Which of 14 films that contain zinc has an ionisation energy of 6.00 eV, within 0.06 eV? Calculations in GPAW with HSE06@PBE answer this, one candidate after another. All structures had already been relaxed with PBE. This is a different method from the one used for the values.

Earlier calculations give the band gap of each candidate. The table lists them.

```
candidate           crystal structure                     film  band gap (eV)
Zn2TeSe(11-20)                   P3m1                    4.2 Å          3.505
Zn2CdS3(100)                    I-4m2                    3.9 Å          3.391
ZnS(11-20)                     P6_3mc                    9.6 Å          3.595
Mg2Zn8Te5S5(11-20)                  –   8 Å, Te at the surface          3.120
Mg3ZnO4(100)                        –   8 Å, Mg at the surface          4.000
LiZnP(110)                          –  14 Å, Li at the surface          1.873
ZnBeSe2(11-20)                   P3m1                    5.8 Å          3.399
MgZnO2(11-20)                    P3m1                    9.9 Å          3.751
Mg2ZnSi3N6(010)                    Cm                    4.6 Å          2.349
ZnCdSeS(11-20)                    R3m                    4.1 Å          3.184
CdZnS2(11-20)                    P3m1                    4.0 Å          3.659
ZnWO4(001)                       P2/c                    5.0 Å          5.736
Zn3Be3Se2S4(010)                   Cm                   11.2 Å          3.864
Zn3SO2(100)                      Imm2                    3.5 Å          4.072
```

Within films that contain zinc, crystals with a larger band gap mostly show a higher ionisation energy. This comes from earlier results. It guides which candidate we try. We start with LiZnP(110). The calculation gives 4.66 eV. This result is too low. A crystal with a larger band gap is tried next. That is Mg2Zn8Te5S5(11-20), with a band gap of 3.120 eV. It gives 6.17 eV. Since the result is too high, the next candidate has a smaller band gap. It is Mg2ZnSi3N6(010), whose band gap is 2.349 eV. The calculation gives 5.96 eV. The result lies within the tolerance. So this is the crystal sought.